Target: a minimum direct gap of 3.878 eV ± 0.080 eV, sought among 8 crystals that contain germanium. Each candidate is a separate LDA calculation in CP2K 2026.2. Before these calculations, all geometries had been optimised using PBEsol. Each candidate's mean atomic mass, known in advance, is as follows.

| candidate | structure | mean atomic mass (u) |
|---|---|---|
| SiGe5N8 | I-4 | 35.9 |
| CaTi2GeO6 | Fm-3m | 30.4 |
| Ge3N4 | Fd-3m | 39.1 |
| ZrGeO4 | I4_1/a | 38.0 |
| Si2GeN4 | P1 | 26.4 |
| Sc2SiGeO7 | Cm | 27.5 |
| ZrGeTe4 | Cmc2_1 | 112.4 |
| MgCdGeSnO6 | R3 | 42.4 |

The choice was guided by earlier results for crystals that contain germanium: where the mean atomic mass is higher, the minimum direct gap is mostly smaller.

First candidate: Ge3N4, 2.075 eV. Too low. Moving to a lower mean atomic mass, the search takes Si2GeN4, at 26.4 u, which returns 3.886 eV. The search ends with this crystal, whose result is within the tolerance.